Maximum zone-centre phonon frequency without LO shift of TiH (P4_2/mmc) as a function of biaxial strain in the (001) plane

Question: at which biaxial strain in the (001) plane does the maximum zone-centre phonon frequency without LO shift of TiH (P4_2/mmc) reach 1464.3 cm⁻¹, within 4.0 cm⁻¹? Calculations with WC in SIESTA answer it. Runs can be made only at -2.4, -1.2, 0, +1.2 and +2.4 %. Settings in between cannot be run.

The first run is at +2.4 %. It gives 1432.2 cm⁻¹. A value that is too low at an end setting leaves one direction open. The search takes that direction. 0 % gives 1463.3 cm⁻¹. The tolerance is met. The search stops here.